To find out which share of C replaced by N gives TiC (rock salt) a density of states near the Fermi level of 0.40 states/eV per atom, within 0.01 states/eV per atom, we carry out a series of r2SCAN calculations in VASP 6.6.1. Before these calculations, all structures were relaxed with PBEsol. Calculations are available only at the following settings: 0, 25, 50, 75 and 100 %.

We begin at 75 % and obtain 0.35 states/eV per atom. That falls short of the target. To learn which direction helps, we make a second run at 50 %, which gives 0.29 states/eV per atom.

A straight line through the last two runs reaches the target at about 96 %. The nearest available setting is 100 %, which gives 0.40 states/eV per atom. This is within the tolerance, so the search ends here after three runs.